Identification of a crystal with a specified Young's modulus among crystals that contain europium

This section describes a search among 11 crystals that contain europium for a Young's modulus of 228.7 GPa, with a tolerance of 4.0 GPa. Calculations are performed with MACE-MPA-0 in MACE, one candidate at a time.

The mean nearest-neighbour distance of each candidate, known from earlier calculations, is listed below.

| candidate | structure | mean nearest-neighbour distance (Å) |
|---|---|---|
| EuGd2O3 | Imm2 | 2.304 |
| Eu2MgO3 | Immm | 2.313 |
| Eu2TiSnO6 | P4/mmm | 2.142 |
| EuSe | rock salt | 3.061 |
| EuZrSO2 | P4/mmm | 2.359 |
| EuO | rock salt | 2.542 |
| Eu2Al5GaPt2 | Amm2 | 2.636 |
| Eu3LuCd2Hg2 | P-4m2 | 3.303 |
| KEuAl2Au2 | Cm | 2.821 |
| CaEu | WC type | 3.910 |
| LaEuO3 | P3m1 | 2.400 |

Among crystals that contain europium, earlier results show that the Young's modulus is mostly lower where the mean nearest-neighbour distance is larger. The candidates are chosen with this in mind.

As the first candidate, EuO is calculated, and its Young's modulus comes out as 153.5 GPa. This result is below the target, so a crystal with a smaller mean nearest-neighbour distance is taken next: Eu2TiSnO6, whose mean nearest-neighbour distance is 2.142 Å. It gives 229.9 GPa. The search ends here, since this crystal reaches the target of 228.7 GPa within the tolerance after two runs.